Picking one of the crystals of three elements by its maximum zone-centre phonon frequency without LO shift

The task was to find a crystal with a maximum zone-centre phonon frequency without LO shift of 490.77 cm⁻¹, within 20.00 cm⁻¹, among 13 crystals of three elements. Calculations used AM05 in Quantum ESPRESSO 7.5, one crystal after another. We already had the mean atomic mass of all candidates. Here it is.

\begin{tabular}{lrr}
\hline
candidate & structure & mean atomic mass (u) \\
\hline
CaCdPt2 & Heusler & 136 \\
BaTiO3 & R3m & 47 \\
LaScO3 & P3m1 & 46 \\
BaZrO3 & cubic perovskite & 55 \\
CaSnO3 & cubic perovskite & 41 \\
VFeBi & half-Heusler & 105 \\
YInAu2 & Heusler & 149 \\
BaLiSb & P-6m2 & 89 \\
Cu2PbS2 & I4/mmm & 80 \\
TiCO4 & F-43m & 21 \\
LuYO3 & P3m1 & 62 \\
ZrCoAs & half-Heusler & 75 \\
CsNbO3 & P4mm & 55 \\
\hline
\end{tabular}

Among crystals of three elements, a higher mean atomic mass had mostly gone with a lower maximum zone-centre phonon frequency without LO shift in earlier results. We used this to choose. The search began with BaTiO3, which gave 529.17 cm⁻¹. That was too high. So a crystal with a higher mean atomic mass came next: BaZrO3, with 55 u. It gave 485.48 cm⁻¹. That was within the tolerance, so this crystal was the one sought. No more crystals were tried.